# Picking a crystal with a set maximum zone-centre phonon frequency without LO shift from crystals that contain tellurium

The question is which of 14 crystals that contain tellurium has a maximum zone-centre phonon frequency without LO shift of 590.55 cm⁻¹, within 20.00 cm⁻¹. To answer it, the maximum zone-centre phonon frequency without LO shift is calculated with SevenNet-0 in SevenNet 0.13.0, one candidate after the other.

Below, the volume per atom of each candidate is given as found in earlier calculations.

```
candidate,structure,volume per atom (Å³)
CaCu2Te2,P-3m1,24.54
Mg2HgTe2Se,P3m1,32.74
ZnPbTeSe,R3m,34.07
MoTeO6,P4/mmm,14.07
Ba2TeO5,C2/c,16.65
BaCaMgTeO6,F-43m,13.16
Hg2Pb2Te2SeS,Pmm2,37.45
BaSrZr2Te6,P-6m2,33.77
Th2SbPTe2,P-4m2,28.03
K5NaTe3,P-62m,43.70
CdSnTeSe,Ima2,29.75
Zn2TeSe,P3m1,26.60
CdHgTeS,R3m,31.41
Zn3TeS2,P3m1,23.17
```

Within crystals that contain tellurium, those with a larger volume per atom have mostly shown a lower maximum zone-centre phonon frequency without LO shift in earlier results, and this guides the search.

1. The first candidate is MoTeO6, and its maximum zone-centre phonon frequency without LO shift comes out as 805.26 cm⁻¹.
2. To bring the value down, the search moves to a larger volume per atom. With 23.17 Å³, Zn3TeS2 is chosen, and it gives 282.41 cm⁻¹.
3. A linear estimate from the last two results places the target near a volume per atom of 17.81 Å³. The closest remaining candidate is Ba2TeO5 (16.65 Å³), which yields 665.39 cm⁻¹.

No match was found. The expected volume per atom lies between 16.65 Å³ and 23.17 Å³, based on the results collected and on the rule that steered the search. None of the candidates not yet tried falls inside this interval. The one that came closest was Ba2TeO5, with 665.39 cm⁻¹.